Sought is the share of Ni replaced by Fe at which NiGe (Pnma) has a lattice parameter c of 5.818 Å, within 0.008 Å. Calculations with PET-OMat-S in UPET 0.3.1 are used. Runs are restricted to 0, 6.25, 12.5 and 25 %, and no other settings can be used.

Starting at 6.25 %, the result is 5.848 Å. This is too high, and the direction is not yet known, so a second run is made at 25 %. It gives 5.967 Å.

A linear estimate from the last two runs puts the target near 1.5 %. At 0 %, the closest setting available, 5.816 Å is obtained. This result lies within the tolerance of the target value, so no further runs were made.

The table below gives every run described above, in the sequence in which the runs were carried out.

```
share replaced (%)  c (Å)
6.25                5.848
25                  5.967
0                   5.816
```